### The biaxial strain in the (11-20) plane at which Al3InO6 (R3) reaches a target volume per atom

We look for the biaxial strain in the (11-20) plane that brings the volume per atom of Al3InO6 (R3) to 9.714 Å³ within 0.030 Å³, using SevenNet-0+D3(BJ) in SevenNet. Runs are possible at -1.5, 0, +1.5 and +3 %, and at no other setting.

The first run, at 0 %, gives 9.519 Å³.

The current result is too low. We use the fact that stretching a crystal usually gives it more volume and choose +1.5 % as the next setting. This run gives 9.701 Å³. This matches the target 9.714 Å³ within the tolerance, so no further run is needed. The search uses two runs.